Finding the pressure at which MnS (wurtzite) reaches a wanted volume per atom

We look for the pressure at which MnS (wurtzite) has a volume per atom of 12.096 Å³ (to within 0.500 Å³), using PBEsol in VASP. Runs can be performed at 0, 1.5, 3, 4.5 and 6 GPa, but not at any intermediate setting.

Our first run is at 0 GPa and gives 21.241 Å³. Given that pressure lowers the volume per atom, we step from a result that is too high to 3 GPa. There we find 19.860 Å³. The last step went the right way but not far enough, so we go on to 4.5 GPa, which gives 19.288 Å³. Going further in the same direction, to 6 GPa, yields 12.217 Å³. This lies within the tolerance, which completes the search.